### Finding the pressure that gives Zr3HfS8 (P-42m) the wanted lattice parameter a

What we want is the pressure at which Zr3HfS8 (P-42m) has a lattice parameter a of 6.22 Å, give or take 0.01 Å. To find it, we run PBE calculations in GPAW. Here the choice is fixed in advance: a run is possible at 0, 1.5, 3 and 6 GPa and at no other setting.

Our first run is at 0 GPa, and it returns 6.27 Å. We are too high at this point. The physics helps here: pressure usually shortens the lattice parameters. So we move to 3 GPa, and that gives 6.22 Å. That is within the tolerance, so we stop.